## Finding the pressure that gives Zn3SO2 (Imm2) the desired band gap

The search described below seeks the pressure at which Zn3SO2 (Imm2) has a band gap of 0.732 eV, within 0.010 eV, with every run done with PBE in GPAW. Runs are available at 0, 3, 6 and 12 GPa and at no other settings, which means the setting in question can only be one of these.

A first calculation at 6 GPa yields 0.601 eV. This is too low, and since one run alone does not show which way to go, a second run is made at 3 GPa, giving 0.541 eV. From a straight line through the last two runs, the target should be reached at about 12.6 GPa. The next run is therefore made at 12 GPa, the nearest setting available, and gives 0.732 eV. That is close enough to 0.732 eV to fall within the tolerance, and no further runs were needed.

Each run mentioned above appears in the table that follows, listed in the sequence in which it was made.

```
pressure (GPa)  band gap (eV)
6                       0.601
3                       0.541
12                      0.732
```